It was to be found which of 14 crystals that contain nitrogen reaches a density of 9.291 g/cm³, within 0.300 g/cm³. For this, the candidates were calculated one at a time with LDA, using VASP 6.6.1. The following table lists the mean atomic mass of each candidate, as already known:

```
candidate	mean atomic mass (u)
LiHgN (half-Heusler)	73.8
Li5MoAs2N (P4/mmm)	32.7
Si4GeCN8 (R3m)	22.1
ZrSi2N4 (I-42d)	29.1
HfTiNbN3 (P3m1)	60.2
Sc3Al2InN6 (C2/m)	32.3
Os2P2IN (Pc)	97.2
HfTaAlN3 (P3m1)	71.4
NbAuN2 (R-3m)	79.5
TaNb3C2N2 (Cm)	64.0
Ti2CN (Pmmn)	30.4
MoN (P6_3/mmc)	55.0
Sc3InN4 (Pmmm)	38.2
VWN2 (Pmm2)	65.7
```

In the search, use was made of earlier results for crystals that contain nitrogen, which show that a higher density is mostly found together with a higher mean atomic mass.

1. The first calculation was done for ZrSi2N4 and gave a density of 4.708 g/cm³.
2. Too low, so the search moved to a higher mean atomic mass, choosing VWN2 at 65.7 u. It gave 11.957 g/cm³.
3. From a straight line through the last two results, a mean atomic mass of about 52.2 u would be needed. MoN, with 55.0 u, is the closest of those left and gave 9.420 g/cm³.

The target of 9.291 g/cm³ is met within the tolerance, so this crystal is the one that was sought.